We look for the biaxial strain in the (100) plane that brings the volume per atom of Hf2VWO8 (Cmmm) to 11.511 Å³, with a tolerance of 0.030 Å³. The calculations use PBEsol as implemented in the unnamed code. The calculations are limited to a fixed set of settings, namely -1, 0, +1 and +2 %.

The first run, at 0 %, gives 11.698 Å³. It is well established that stretching a crystal usually gives it more volume. With the current value too high, the sensible next choice is -1 %, and it yields 11.511 Å³. That is within the tolerance, so the search stops here.